# Finding the pressure that gives Ti4Al3CoCu8 (P4/mmm) a chosen change in volume per atom

The question here is at which pressure the change in volume per atom of Ti4Al3CoCu8 (P4/mmm) reaches -4.845 %, to within 0.300 %. We answer it with r2SCAN calculations in the unnamed plane-wave code. Keep in mind that the search is limited to the settings 4, 8, 12 and 16 GPa, because runs can only be carried out at these.

A first run at 16 GPa returns -8.847 %. With the starting setting at one extreme and its result too low, the remaining options all lay in one direction. Following that direction, 12 GPa was run next and gave -7.006 %. A straight line through the last two runs reaches the target at about 7.3 GPa. The nearest available setting is 8 GPa, which gives -4.955 %. That is close enough to the target of -4.845 %, and no further runs were needed. In total the search took three runs.